This report tracks a search for the biaxial strain in its plane that brings the mean nearest-neighbour distance of Ge2Sn2Se5S3 (single layer) to 2.488 Å within 0.002 Å, using PBEsol in VASP 6.6.1. Runs are possible only at -2.4, -1.2, 0, +1.2 and +2.4 %.

The first result, at +2.4 %, is 2.532 Å. The value so far is too high. Since stretching a crystal usually moves its atoms apart, the next run used +1.2 %, which gave 2.521 Å. By a straight line through the last two points, the target lies near -2.4 %. At -2.4 %, the closest available, the result is 2.487 Å. The result meets the target of 2.488 Å within tolerance, and the search is complete.